I tried to identify which of 12 silicon vacancies in crystals that contain carbon has a defect formation energy matching 7.367 eV within 0.300 eV. For this I ran PBE calculations in GPAW 26.7.0, one candidate at a time. The following table shows the maximum shift of a host atom of the candidates, as known from earlier calculations.

| candidate | crystal structure | defect | max. shift of a host atom (Å) |
|---|---|---|---|
| Si4Ge3C | Pm | Si vacancy (site 1 of 8), cell of 31 atoms | 0.56 |
| Si3GePb3C5 | P3m1 | Si vacancy (site 3 of 3), cell of 35 atoms | 0.59 |
| Si5Ge2C3 | Cm | Si vacancy (site 5 of 5), cell of 29 atoms | 1.83 |
| Si4Ge2SnC3 | P3m1 | Si vacancy (site 3 of 4), cell of 29 atoms | 0.79 |
| SiC7 | P-42m | Si vacancy, −1% biaxial strain in the (001) plane, cell of 31 atoms | 0.06 |
| SnGeSiC | R3m | Si vacancy, cell of 27 atoms | 0.45 |
| Si3Ge4C | P3m1 | Si vacancy (site 1 of 3), cell of 31 atoms | 0.38 |
| MoSiC2 | P3m1 | Si vacancy (site 1 of 2), cell of 31 atoms | 0.23 |
| Si4GeSnC4 | P3m1 | Si vacancy (site 3 of 4), cell of 29 atoms | 0.40 |
| SiPbC2 | P-4m2 | Si vacancy, cell of 31 atoms | 0.43 |
| SiC | P6_3mc | Si vacancy (site 1 of 3), cell of 47 atoms | 0.31 |
| TaSiC2 | P3m1 | Si vacancy (site 1 of 3), cell of 35 atoms | 0.43 |

I chose the next candidate based on earlier results for silicon vacancies in crystals that contain carbon, where a larger maximum shift of a host atom usually comes with a lower defect formation energy.

1. For the Si vacancy in Si4GeSnC4, the first candidate, I got a defect formation energy of 5.603 eV.
2. To bring the result up, I went to the Si vacancy in SiC7, which has a smaller maximum shift of a host atom (0.06 Å). Its result was 7.341 eV.

This crystal matches the target of 7.367 eV within the tolerance, which ended my search.